This section follows a search for the share of Sb replaced by As that gives Al5GaSb6 (Pm) a lattice parameter b of 4.20 Å, within 0.02 Å, the lattice parameter b being calculated with PBEsol in VASP 6.6.1. Only the settings 0, 16.7, 50, 83.3 and 100 % are open to calculation, which means that the value in question has to be located within this fixed set.

The first run, at 16.7 %, gives 4.30 Å. The result exceeds the target. With only one run it is not yet known which way the setting should change, so a second run follows at 83.3 %, and it yields 4.08 Å. A linear estimate from the last two results places the target at about 47 %, so the next run is made at 50 %, the closest setting available, and gives 4.19 Å. At 50 % the value of 4.19 Å is close enough to 4.20 Å, and the search is complete after three runs.

Taken together, the runs form the sequence set out in the following table.

| share replaced (%) | b (Å) |
|---|---|
| 16.7 | 4.30 |
| 83.3 | 4.08 |
| 50 | 4.19 |